**Matching a target band gap among crystals of space group P3m1**

Among 13 crystals of space group P3m1, which one comes to a band gap of 0.482 eV, within 0.030 eV? To find out, PBEsol+D3 calculations are run in GPAW, one crystal at a time. All structures used here come from an earlier relaxation with r2SCAN. We already have the mean atomic mass for all candidates, as listed here.

| candidate | mean atomic mass (u) |
|---|---|
| AlIn3AsP3 | 67.41 |
| LuCuHgAs2 | 117.79 |
| MgCd5Te4Se2 | 104.56 |
| LuZnCuAs2 | 90.75 |
| MgCdAsCl | 61.77 |
| ZnCd2Hg3Te6 | 138.13 |
| GaAgO2 | 52.40 |
| AlGa2InSb4 | 96.04 |
| MgZnO2 | 30.42 |
| CaZn5O6 | 38.58 |
| ZnHgTeS | 106.41 |
| LuMgCuAs2 | 82.53 |
| Zn4TeSeS2 | 66.53 |

To choose among the candidates, we use what earlier results show for crystals of space group P3m1: a higher mean atomic mass mostly comes with a smaller band gap.

1. First calculated: LuMgCuAs2, giving 0.222 eV.
2. Below the target. Next is Zn4TeSeS2, with a mean atomic mass of 66.53 u, which is lower. The calculation gives 0.209 eV.
3. Against expectation, the result for Zn4TeSeS2 is further off. So more than the mean atomic mass matters, and we keep searching. Since the value lies below the target, we take GaAgO2, whose mean atomic mass is lower at 52.40 u. Its result is 0.492 eV.

So this crystal meets the target 0.482 eV, and no further candidates need to be checked.